**A target net spin moment per atom among crystals that contain zirconium**

This search covers 13 crystals that contain zirconium. The target is a net spin moment per atom of 0.527 μB, within 0.040 μB. PBE+U calculations in VASP 6.6.1 are run for one candidate at a time. The table below gives the volume per atom of each candidate, taken from earlier calculations.

```
candidate     structure  volume per atom (Å³)
ZrMnPb2O6          P4mm                 13.56
Cs2ZrMn3F12        R-3m                 19.35
LiZr2CoF11         C2/m                 13.97
ZrMn6O8            R-3m                 12.31
ZrTlNiF7           Cmcm                 15.13
Zr2Fe3CoO8         C2/c                 12.47
ZrFe2O5            Cmcm                 12.76
BaEu2Zr2Te7        Cccm                 36.73
Zr2CoAgF11          P-1                 15.28
ZrNb2CoO8            P2                 12.09
Ca2ZrVO6            P-1                 12.30
Gd2Zr2Co4Ge7     I4/mmm                 16.35
KZrFeF7            Cmcm                 15.14
```

Among crystals that contain zirconium, a larger volume per atom mostly goes with a larger net spin moment per atom. The search uses this rule to choose the next candidate.

1. Candidate one is Ca2ZrVO6. Its calculated net spin moment per atom is 0.000 μB.
2. The result falls short of the target. So we choose Cs2ZrMn3F12, whose volume per atom is larger at 19.35 Å³. Its result is 0.278 μB.
3. Too low, so we move to a larger volume per atom. The candidate is BaEu2Zr2Te7, at 36.73 Å³. The calculation yields 1.163 μB.

After three runs, the screening stops without a suitable crystal. The wanted volume per atom should lie between 19.35 Å³ and 36.73 Å³, given the results and the rule that guided the search. No candidate left to try falls inside this window. The nearest value came from Cs2ZrMn3F12, with 0.278 μB.